### Reaching a chosen volume per atom in W2MoS9 (Cmmm) by adjusting pressure

We want to find the pressure at which W2MoS9 (Cmmm) attains a volume per atom of 27.122 Å³, to within 0.070 Å³. This is done with a series of calculations using PBE in SIESTA. Runs can be made at 0, 1, 2, 3 and 4 GPa, but not at values in between or beyond these.

The search opens with a run at 0 GPa, and the result is 28.237 Å³. The result up to this point is too high. It is known that pressure lowers the volume per atom, so the setting has to be shifted accordingly, and with 1 GPa the calculation gives 27.848 Å³.

A linear estimate from the last two runs places the target at roughly 2.9 GPa, so the next run is at the nearest available setting, 3 GPa. It gives 27.109 Å³. This meets the target of 27.122 Å³ within the tolerance, and so the search is finished.